### Ti4Al3 (P6_3/m): adjusting the thickness of a film with (0001) faces to match a given density of states near the Fermi level

Here is a search problem. For Ti4Al3 (P6_3/m), at which thickness of a film with (0001) faces does the density of states near the Fermi level come to 0.90 states/eV per atom within 0.03 states/eV per atom? The runs use r2SCAN in the unnamed code. Only the settings 4.5, 6.7, 9 and 11.2 Å are open to us, so we work with these.

Our first try is at 6.7 Å, and it comes out at 1.09 states/eV per atom. We are above the target and need a second point to find the direction. At 9 Å, the result is 0.99 states/eV per atom. Since the last change went the right way but not far enough, the next setting is 11.2 Å. It gives 0.91 states/eV per atom. That is within the tolerance of the target, so no further runs are needed.

Here is the complete list of runs, in the order in which they were done.

```
thickness (Å)  DOS within 0.2 eV of the Fermi level (states/eV per atom)
6.7                                                                 1.09
9                                                                   0.99
11.2                                                                0.91
```